**Finding the strain along [110] under uniaxial stress that gives AlInP2 (P-4m2) a target transverse strain**

At what strain along [110] under uniaxial stress does the transverse strain of AlInP2 (P-4m2) come to 0.3 %, within 0.1 %? To find out, we ran GFN1-xTB calculations in tblite at several settings. The calculations can only be carried out at -1.6, -0.8, +0.8 and +1.6 %, so the answer has to come from among these settings.

A first run at +0.8 % comes out at -0.3 %. Our current value is too low. Physics points the way here: a crystal that is stretched in one direction usually shrinks across it. Following that, we moved to -1.6 % and obtained 0.6 %. Fitting a straight line through the two most recent results gives about -0.80 %, and the nearest setting, -0.8 %, yields 0.3 %. The result is within the tolerance, which completes the search after three runs.